The aim is to find the pressure at which ZrSnPb2O6 (Amm2) has a lattice parameter a of 8.0987 Å, within 0.0080 Å. Each run is an r2SCAN calculation in VASP 6.6.1. A run can be set up at 0, 3, 6 and 9 GPa, but not at any other setting.

The first setting is 9 GPa, and it gives 8.0731 Å. So far the result is too low. It is known that pressure usually shortens the lattice parameters. This points to 3 GPa as the next setting, which gives 8.1580 Å.

A straight line through the last two runs reaches the target at about 7.2 GPa. The nearest available setting is 6 GPa, which gives 8.1141 Å. Both 6 GPa and 9 GPa fall outside the tolerance, although the target of 8.0987 Å lies between their results. They are neighbours, so no setting remains between them. The nearest result is that of 6 GPa, 8.1141 Å. A straight line through the two results meets the target near 7.1 GPa.